# Finding the pressure that gives Cs2O (R-3m) a chosen lattice parameter c

Using VASP 6.6.1 with r2SCAN, we search for the pressure giving Cs2O (R-3m) a lattice parameter c of 18.9704 Å, within 0.0600 Å. We can run at 0, 0.5, 1 and 1.5 GPa only.

Starting at 0 GPa, the calculation yields 20.2060 Å. The value so far is too high. Since pressure usually shortens the lattice parameters, the next run uses 1 GPa, which gives 19.1590 Å.

The step went the right way but not far enough, so we go on to 1.5 GPa. It gives 18.9292 Å. Since this falls within the tolerance, no further run is needed.